## Finding the pressure at which H4C4NO (C2/c) reaches a target minimum direct gap

The question for H4C4NO (C2/c) is this: at which pressure does its minimum direct gap come to 2.718 eV, within 0.008 eV? Calculations with r2SCAN+D4 in VASP will tell us. The calculations, however, can be carried out only at 0, 1.5, 3 and 4.5 GPa, so any answer has to come from among these settings.

The search opens with a run at 0 GPa, which gives 2.824 eV.
A value that is too high at an end of the range tells us which way to go, since settings exist on one side only. The next step is 1.5 GPa, and this run gives 2.771 eV.
A straight line through the last two runs reaches the target at about 3.0 GPa. The nearest available setting is 3 GPa, which gives 2.718 eV.
The result therefore lies close enough to the target of 2.718 eV, and we stop after three runs.